Using PBEsol in GPAW 26.7.0, I calculate the band gap of 17 crystals that contain magnesium one at a time until one reaches 0.700 eV within 0.100 eV.

The mean atomic mass of all candidates is known beforehand. It is given in the following table.

<table>
<tr><th>candidate</th><th>mean atomic mass (u)</th></tr>
<tr><td>Na2MgPb (P6_3/mmc)</td><td>69.37</td></tr>
<tr><td>CaMg2PN (P4/mmm)</td><td>26.73</td></tr>
<tr><td>Mg3ZnS4 (Cmmm)</td><td>33.32</td></tr>
<tr><td>MgIn4CuS8 (F-43m)</td><td>57.40</td></tr>
<tr><td>MgF2 (fluorite)</td><td>20.77</td></tr>
<tr><td>Mg4GaRe (F-43m)</td><td>58.86</td></tr>
<tr><td>Mg2Cd2SeS3 (Cm)</td><td>56.07</td></tr>
<tr><td>Mg2ZnBe2O5 (Imm2)</td><td>21.20</td></tr>
<tr><td>MgNiTe4 (P2_1/c)</td><td>98.90</td></tr>
<tr><td>Mg3CdHg4O8 (Pm)</td><td>69.73</td></tr>
<tr><td>MgGeSe3 (R3c)</td><td>66.77</td></tr>
<tr><td>MgGeAs2 (R-3m)</td><td>61.69</td></tr>
<tr><td>MgZn5Te6 (R3)</td><td>93.07</td></tr>
<tr><td>Mg2Cd (antifluorite)</td><td>53.67</td></tr>
<tr><td>Mg2Cu2CO (R3m)</td><td>33.95</td></tr>
<tr><td>Mg3ZrHf2O9 (P4/mmm)</td><td>44.34</td></tr>
<tr><td>MgTiO3 (Cm)</td><td>24.03</td></tr>
</table>

In earlier results for crystals that contain magnesium, the band gap mostly went down when the mean atomic mass went up. This guides the search.

1. First I calculate Mg2Cd and get 0.000 eV.
2. That is too low, so I take a crystal with a lower mean atomic mass next: Mg3ZrHf2O9, whose mean atomic mass is 44.34 u. It gives 0.769 eV.

That matches the target of 0.700 eV within the tolerance, and I stop after two runs.